Finding the pressure that gives LiGaSiO4 (C2/m) a chosen lattice parameter c

At which pressure does the lattice parameter c of LiGaSiO4 (C2/m) come to 4.739 Å, within 0.005 Å? This is answered with PET-MAD-S 1.6+D3(BJ) in UPET. The calculations cover only the settings 0, 4, 8 and 12 GPa.

The search starts at 4 GPa. This gives 4.701 Å. So far the value is too low. It is known that pressure usually shortens the lattice parameters. The search therefore moves to 0 GPa, which gives 4.738 Å. The result is close enough to the target. The search took two runs.